Among 10 crystals of space group I-4m2, we look for a maximum zone-centre phonon frequency without LO shift of 754.12 cm⁻¹ within 20.00 cm⁻¹. Candidates are run one after another with LDA in CP2K.

Below, each candidate is listed with its bulk modulus from earlier calculations.

```
candidate  bulk modulus (GPa)
GaIn2Bi2P                  50
Al3As2P                    79
Al2GaSb3                   56
GaIn2As2P                  67
ZrGeO4                    190
Si2Ge3Sn                   74
Si3GeC2                   158
AlGa2As3                   74
GaIn2Sb2P                  56
Hg3SeS2                    62
```

The choice is guided by earlier results for crystals of space group I-4m2: where the bulk modulus is higher, the maximum zone-centre phonon frequency without LO shift is mostly higher as well.

1. Starting from GaIn2As2P, the calculated maximum zone-centre phonon frequency without LO shift is 322.21 cm⁻¹.
2. With the result too low, we turn to Si3GeC2, which has a higher bulk modulus (158 GPa). Result: 745.19 cm⁻¹.

This crystal is the one sought, so the search ends after two runs.